We want to find, among 16 crystals of space group Cm, one with an effective hole mass of 0.546 mₑ, give or take 0.030 mₑ. Candidates are calculated one after another with mBJ in VASP. Structures were not relaxed in these runs but taken from a prior relaxation with PBEsol.

The table below lists the minimum direct gap for each candidate, taken from earlier calculations.

\begin{tabular}{lr}
\hline
candidate & minimum direct gap (eV) \\
\hline
Sc5GaInN7 & 2.1 \\
AlIn2Sb3 & 0.9 \\
YSc3InN5 & 2.1 \\
Mg3Zn5O8 & 3.3 \\
AlIn2P3 & 2.3 \\
NaLiAs2Se4 & 0.7 \\
Al5GaSb4P2 & 1.1 \\
MgZn3Hg2Te6 & 1.3 \\
YSc5GaN7 & 1.9 \\
Zn3HgTe4 & 1.5 \\
AlIn2N3 & 1.6 \\
AlGa3In2P6 & 2.1 \\
AlIn2As3 & 1.2 \\
K3Na3Au6As4 & 1.0 \\
Al3Ga2InN6 & 3.6 \\
Mg2CdHgTe4 & 1.8 \\
\hline
\end{tabular}

The choice is guided by earlier results for crystals of space group Cm, in which candidates with a larger minimum direct gap mostly have a larger effective hole mass.

A first calculation, for MgZn3Hg2Te6, yields an effective hole mass of 0.332 mₑ. The value falls short of the target, which points to a larger minimum direct gap. The next candidate is YSc5GaN7, with 1.9 eV, giving 0.526 mₑ. This crystal is the one sought, which ends the search after two runs.